Finding the biaxial strain in the (0001) plane that gives VMnB2O6 (R-3) a target maximum atomic spin moment

The question is at which biaxial strain in the (0001) plane the maximum atomic spin moment of VMnB2O6 (R-3) reaches 4.09 μB, within 0.01 μB. I answered it with HSE06 calculations in the unnamed plane-wave code. The crystal structures were relaxed beforehand with PBE, not with the method used for these values. For this one, runs can be done at -1.6, -0.8, 0, +0.8 and +1.6 % and nowhere in between.

The run at 0 % is the starting point, and it yields 4.04 μB. This falls short of the target. To find out which way to move, the next run is at +1.6 %, and it comes out at 4.13 μB. A linear estimate from the last two runs says about +0.89 %. So the next run is at +0.8 %, the nearest available, giving 4.09 μB. The result is within the tolerance around the target, which ends the search after three runs.

Below is a summary of every calculation mentioned above, listed in the order it was done.

```
strain (%)  max. spin moment of an atom (μB)
0                                       4.04
1.6                                     4.13
0.8                                     4.09
```